At which share of Hf replaced by Zr does the density of HfO2 (Pca2_1) reach 5.919 g/cm³, within 0.200 g/cm³? PBE calculations in VASP 6.6.1 are used to find out. Runs are available only at 0, 25, 50, 75 and 100 %.

At 50 %, the starting point, the result is 8.079 g/cm³.

The result is above the target. To learn the direction, a run at 0 % follows, which gives 10.352 g/cm³.

A straight line through the last two runs reaches the target at about 98 %. The nearest available setting, 100 %, gives 5.874 g/cm³.

This meets the target of 5.919 g/cm³ within the allowed deviation. No further runs are needed.